For TiNi3Ru3W (Pmm2), the biaxial strain in the (100) plane is sought at which the density comes to 11.189 g/cm³ (within 0.030 g/cm³). Calculations with PET-OMat-S in UPET 0.3.1 were used for this. The available settings are limited to 0, +1.5, +3 and +4.5 %.

A first calculation was made at 0 %, giving 11.263 g/cm³. The value so far is too high. Since stretching a crystal usually lowers its density, the next run uses +3 %, which gives 11.021 g/cm³. A straight line through the last two runs reaches the target at about +0.9 %. The nearest available setting is +1.5 %, which gives 11.135 g/cm³. The closest result is 11.135 g/cm³, obtained with +1.5 %, and it is still outside the tolerance. The target of 11.189 g/cm³ lies between the results for 0 % and +1.5 %, which are neighbouring settings, so no further setting can be tried. Linear interpolation gives about +0.9 % as the point where the target would be reached.

All runs described above are listed below in the order in which they were carried out.

```
strain (%),density (g/cm³)
0,11.263
3,11.021
1.5,11.135
```